Search over biaxial strain in the (001) plane for the strain normal to the plane of BaSrTi2O6 (P4mm)

The question was at which biaxial strain in the (001) plane the strain normal to the plane of BaSrTi2O6 (P4mm) reached -2.1 %, within 0.3 %. It was answered with PBE calculations in Quantum ESPRESSO. Runs were available for -1.6, -0.8, +0.8 and +1.6 %, and only for these.

A first run was made at -1.6 %. It gave 3.2 %. It is known that a crystal that is stretched in a plane usually gets thinner across it. With the value too high, -0.8 % was chosen next and gave 1.4 %.

The straight line through the last two points crossed the target at about +0.76 %. At +0.8 %, the nearest setting, the result was -1.1 %. A straight line through the last two runs reached the target at about +1.44 %. The nearest available setting was +1.6 %, which gave -2.0 %. This lay close enough to -2.1 %, and the search was ended after four runs.